We want the share of La replaced by Y at which LaTeO (Cmce) has a lattice parameter a of 14.30 Å, give or take 0.04 Å. The runs below use SevenNet-0 in SevenNet 0.13.0. The choice is limited to 0, 25, 50, 75 and 100 %, so any answer has to be one of those.

The first run, at 0 %, gives 14.88 Å.

Too high on the first try, and that try was already at one end of the range. So the remaining candidates all lie on one side, and the next run uses 50 %, giving 14.49 Å.

A straight line through the last two runs reaches the target at about 74 %. The nearest available setting is 75 %, which gives 14.28 Å.

That is within the tolerance, so the search stops here.